For ZrSn3Se8 (P-3m1), the share of Se replaced by I is varied until the lattice parameter a comes to 7.6784 Å, within 0.0050 Å. The calculations use SevenNet-l3i5+D3(BJ) in SevenNet. No settings other than 0, 4.17, 6.25 and 12.5 % can be run.

The search begins at 4.17 %, which gives 7.6643 Å.

This is under the target. A second point is needed to see which way to move, so the next run is at 0 %: 7.6333 Å.

The last two results, joined by a straight line, reach the target at about 6.1 %. At 6.25 %, the nearest available setting, the result is 7.6782 Å.

This is within the tolerance, and the search ends after three runs.